Target: band gap of 3.331 eV for Be4Te3Se (P-4m2), within 0.009 eV. Setting to vary: pressure. Calculations with M06 in VASP. Structures were relaxed beforehand with a different method, r2SCAN. Settings are limited to 0, 2, 4 and 6 GPa. Other values cannot be run.

First calculation at 2 GPa gives 3.449 eV.

Over the target. A second setting is needed, 4 GPa. Result is 3.390 eV.

A line through the last two points hits the target near 6.0 GPa. Closest option is 6 GPa. Got 3.332 eV.

The result is within the tolerance. The search is finished after three runs.